Selection from crystals of four elements by density

Using PBE in SIESTA, we calculate the density of 13 crystals of four elements in sequence until one reaches 4.003 g/cm³ within 0.300 g/cm³. The mean atomic mass of each candidate is already known and listed below.

<table>
<tr><th>candidate</th><th>mean atomic mass (u)</th></tr>
<tr><td>Ta2NbCN2 (Ima2)</td><td>82.5</td></tr>
<tr><td>K6BiSbO8 (P2)</td><td>43.3</td></tr>
<tr><td>CaSc2CO2 (I4/mmm)</td><td>29.0</td></tr>
<tr><td>Ba3CaNb2O9 (P-3m1)</td><td>52.1</td></tr>
<tr><td>Al3In2Sb2P3 (Cm)</td><td>64.7</td></tr>
<tr><td>Sr2ZrSnO6 (Pmm2)</td><td>48.1</td></tr>
<tr><td>Li2TiCu2S4 (I-42m)</td><td>35.2</td></tr>
<tr><td>Ba2SrZr3O9 (P4/mmm)</td><td>52.0</td></tr>
<tr><td>SrMgSO (R3m)</td><td>40.0</td></tr>
<tr><td>Ta12AlAgPt2 (P2/m)</td><td>168.5</td></tr>
<tr><td>CaCd2PbO4 (P4/mmm)</td><td>67.0</td></tr>
<tr><td>ZrHf2SiO8 (I-4m2)</td><td>50.4</td></tr>
<tr><td>MnFeNi3Pd3 (P4mm)</td><td>75.8</td></tr>
</table>

Earlier results for crystals of four elements show that a higher mean atomic mass mostly goes with a higher density, which guides the choice of candidates.

The search begins with Sr2ZrSnO6. Its calculated density is 5.580 g/cm³. Too high: the next candidate needs a lower mean atomic mass. Li2TiCu2S4, at 35.2 u, yields 3.111 g/cm³. Linear estimation gives a mean atomic mass of about 39.9 u for the target. Among the candidates left, SrMgSO lies nearest at 40.0 u, and its result is 3.654 g/cm³. The value is too low. Next comes K6BiSbO8, with a higher mean atomic mass of 43.3 u, giving 4.102 g/cm³. No further candidates need to be examined, since this crystal meets the tolerance.